At which biaxial strain in the (0001) plane does the minimum direct gap of Si7SnC8 (P3m1) reach 2.57 eV, within 0.04 eV? Calculations with r2SCAN in VASP 6.6.1 answer this. We can compute the crystal only at -2.4, -1.2, 0, +1.2 and +2.4 %.

At +2.4 %, the calculation returns 2.98 eV. No setting lies past the first one, and that first run gives a value that is too high. The search therefore turns to the remaining side and tries 0 %, which produces 2.85 eV. The last step went the right way but not far enough, so we move on to -1.2 %. It gives 2.56 eV. This one is within the tolerance, and the search finishes.